Finding the biaxial strain in the (0001) plane that gives Ru3WO8 (R-3) a set density

Using PBEsol in VASP 6.6.1, we searched for the biaxial strain in the (0001) plane giving a density of 8.74 g/cm³ for Ru3WO8 (R-3), to within 0.01 g/cm³. Runs were possible only at 0, +0.8, +1.6 and +2.4 %.

We started at 0 %, which gave 8.88 g/cm³. Because stretching a crystal usually lowers its density, and the value so far was too high, we moved to +0.8 %. It gave 8.81 g/cm³.

From a straight line through the last two points, the target lay at about +1.60 %. The run at +1.6 %, the nearest setting, gave 8.75 g/cm³. That result lay close enough to the target of 8.74 g/cm³, so no further runs were made.

The runs are listed below in the order in which they were done.

\begin{tabular}{lr}
\hline
strain (\%) & density (g/cm³) \\
\hline
0 & 8.88 \\
0.8 & 8.81 \\
1.6 & 8.75 \\
\hline
\end{tabular}